We sought the share of Ge replaced by Si at which the lattice parameter b of Ba2MgInGe2 (Pmm2) reached 5.0637 Å to within 0.0005 Å, using PET-MAD-S 1.6 calculations in UPET 0.3.1. Only the settings 0, 25, 50, 75 and 100 % were accessible to the calculations.

The first run, at 25 %, gave 5.0715 Å. The result exceeded the target. To find the direction, a second run followed at 75 %, which gave 5.0661 Å. A straight line through the last two runs reached the target at about 97 %. The nearest available setting was 100 %, which gave 5.0636 Å. This met the target of 5.0637 Å within the tolerance after three runs in total.